The aim is to find, among 9 sheets that contain selenium, one with an electron affinity of 3.73 eV, within a tolerance of 0.06 eV. The calculations use vdW-DF-cx in SIESTA 5.4.2 and are done one candidate at a time.

The mean nearest-neighbour distance of each candidate is known from earlier calculations and is listed below.

```
candidate,form,mean nearest-neighbour distance (Å)
GaInSe2,2 layers,2.592
GeSnSe4,single layer,2.645
GaSe,"parallel, Se over Ga",2.479
Bi2TeSe2,"turned 180°, Se over Se",2.965
GeSe,single layer,2.576
MoTeSe,4 layers,2.624
InSe,2 layers,2.677
Ge2SeS,single layer,2.499
MgIn2Se4,2 layers,2.604
```

For sheets that contain selenium, earlier results suggest that a larger mean nearest-neighbour distance usually comes with a larger electron affinity, and the search follows this.

For the first candidate, GeSe, the electron affinity comes out as 3.45 eV.

Too low. Moving to a larger mean nearest-neighbour distance, the search takes MoTeSe, at 2.624 Å, which returns 3.74 eV.

The search therefore ends with this crystal.